Searching crystals of space group P-62m for a chosen volume per atom

We're looking among 8 crystals of space group P-62m for one with a volume per atom of 13.63 Å³, give or take 0.30 Å³. Each candidate is calculated with PBE in SIESTA 5.4.2, one after the other. The table gives the mean atomic mass for each candidate, which we have already.

| candidate | mean atomic mass (u) |
|---|---|
| Li6Si2B | 12.1 |
| Sc3Te3N | 76.0 |
| Ga6Si2B | 53.9 |
| CaAgAs | 74.3 |
| LiMg10Pb | 38.1 |
| CaCdGe | 75.0 |
| ZrAlNi | 59.0 |
| Mg10ZnPb | 43.0 |

The choice is guided by earlier results for crystals of space group P-62m, in which a higher mean atomic mass mostly came with a larger volume per atom. For the first run we take Sc3Te3N and get 25.06 Å³. We're over the target, so the next candidate should have a lower mean atomic mass. Li6Si2B has 12.1 u, and it comes out at 13.56 Å³. That is within the tolerance, so this crystal is the one we were looking for, found after two runs.